Suppose we want the volume per atom of KTaO3 (cubic perovskite) to be 13.27 Å³, within 0.03 Å³. At which biaxial strain in the (001) plane does this happen? We find out through calculations with MACE-MPA-0, run in MACE 0.3.16. Only -1.6, -0.8, 0, +0.8 and +1.6 % are available as settings for the runs, and any answer must be chosen from among them.

To get started, we calculate at 0 % and obtain 13.10 Å³. Since the result so far is too low and since stretching a crystal usually gives it more volume, the sensible next step is +1.6 %. Running it gives 13.44 Å³. If we draw a straight line through the two most recent results, it meets the target near +0.80 %. We therefore run at +0.8 %, the closest available setting, and get 13.26 Å³. That result is close enough to the target, 13.27 Å³, and the search ends after three runs.